I am searching for the biaxial strain in the (001) plane that brings the density of Al4GaP5 (Cm) to 2.75 g/cm³, within 0.01 g/cm³. Each run is a PET-OMAD-S+D3(BJ) calculation in UPET. My runs have to be done at one of -2, -1, 0, +1 and +2 %.

The first run, at +2 %, gives 2.72 g/cm³.

Result is too low. From physics, stretching a crystal usually lowers its density. Next I ran 0 %, and it gave 2.78 g/cm³.

Drawing a straight line through the last two points puts the target near +1.0 %. At +1 %, the nearest available, the result is 2.75 g/cm³.

This is within tolerance, so the search ends after three runs.